The strain along [001] under uniaxial stress is varied until the volume per atom of Si2N2O (Cmc2_1) equals 12.074 Å³ to within 0.020 Å³. Each run is a calculation with PBEsol+D3 in GPAW 26.7.0. Runs can be carried out at -1, 0, +1 and +2 % only.

The search begins at 0 %, where the result is 11.921 Å³. At this stage the result is too low. It is known that stretching a crystal usually gives it more volume. The search therefore moves to +1 %, where the calculated value is 12.018 Å³. From the last two points, a linear estimate puts the target at roughly +1.6 %. Using +2 %, the nearest available setting, the calculation gives 12.114 Å³. No available setting reproduces 12.074 Å³ within the tolerance. The neighbouring settings +1 % and +2 % bracket the target, and the better of them, +2 %, gives 12.114 Å³. A straight line through both results reaches the target at approximately +1.6 %.